Which of 11 crystals that contain sulfur has a maximum zone-centre phonon frequency without LO shift of 664.59 cm⁻¹, within 20.00 cm⁻¹? The maximum zone-centre phonon frequency without LO shift is calculated for one candidate at a time with MACE-MPA-0 in MACE 0.3.16. Below, the candidates are listed together with their mean atomic mass, which is known beforehand.

| candidate | structure | mean atomic mass (u) |
|---|---|---|
| Lu2ZnS4 | spinel | 78 |
| Sc2TeS2 | Immm | 56 |
| Al2GaInS6 | P-6m2 | 43 |
| Zn3Cd3Te5S | Pmmm | 100 |
| Na6S5O | P3 | 26 |
| LiBS2 | I-42d | 20 |
| Cs2Zn3SN2 | P6/mmm | 65 |
| Zn4CdTeS4 | R3m | 63 |
| MgZrS3 | Cm | 42 |
| ZnSiCS | P3m1 | 34 |
| Pb4Te2SeS | P3m1 | 149 |

For crystals that contain sulfur, earlier results give a useful rule: when the mean atomic mass is higher, the maximum zone-centre phonon frequency without LO shift is mostly lower. The choice below follows this rule.

First, Al2GaInS6 is calculated. The result is a maximum zone-centre phonon frequency without LO shift of 459.22 cm⁻¹.

This is too low, so the next candidate should have a lower mean atomic mass. We take LiBS2, whose mean atomic mass is 20 u. It gives 654.26 cm⁻¹.

No further crystals need to be checked, because this result is within the tolerance. This crystal is the one that was looked for.